Exercise: tuning the strain normal to the plane of SnO2 (rutile) through the biaxial strain in the (001) plane

Our target is a strain normal to the plane of 0.6 % for SnO2 (rutile), with a tolerance of 0.1 %. The quantity to vary is the biaxial strain in the (001) plane. Calculations are done with r2SCAN in VASP 6.6.1. The calculations are limited to the settings -1.6, -0.8, +0.8 and +1.6 %.

A first calculation at -1.6 % yields 1.2 %.

The value so far is too high. We know that a crystal that is stretched in a plane usually gets thinner across it. This tells us which side to search. The next setting is +0.8 %, and it gives -0.5 %.

We draw a straight line through the last two results. It meets the target near -0.75 %. We run at -0.8 %, the closest setting, and get 0.6 %.

That is close enough to 0.6 %. No further run is needed.